Screening of crystals that contain indium for a chosen bulk modulus

Which of 13 crystals that contain indium reaches a bulk modulus of 73.4 GPa? A deviation of up to 7.0 GPa is accepted. The candidates are calculated one after the other, using PBEsol in the unnamed plane-wave code. Earlier calculations give the formation energy for every candidate. The table lists them.

```
candidate            formation energy (eV/atom)
Ga4In3Sb7 (R3m)                         -0.0755
YAlInN3 (P3m1)                          -0.8381
ScInPdPt (F-43m)                        -0.9161
In2Te5 (I4/m)                           -0.1967
Ga2InAs3 (I-4m2)                        -0.2557
Zn2AlGa2InO8 (C2/m)                     -1.9614
In3NiAg (P3m1)                          -0.0811
Al2InN3 (P-3m1)                         -0.7215
GaIn5SbAs5 (P3m1)                       -0.1518
AlInSe2 (C2/c)                          -0.6450
GaInP2 (P-4m2)                          -0.2855
Y2ScInN4 (Cm)                           -1.3537
Sc2GaIn2N5 (C2/m)                       -0.7366
```

Earlier results for crystals that contain indium show a trend. Those with a higher formation energy mostly have a lower bulk modulus. This guides the choice of candidates.

The first candidate is Zn2AlGa2InO8. Its bulk modulus comes out as 175.6 GPa. The value lies above the target. So the next candidate should have a higher formation energy. ScInPdPt is chosen, at -0.9161 eV/atom. Its result is 150.0 GPa. Since the value is too high, GaInP2 follows. Its formation energy of -0.2855 eV/atom is higher. The calculation gives 74.7 GPa. This is the crystal looked for. The search concludes.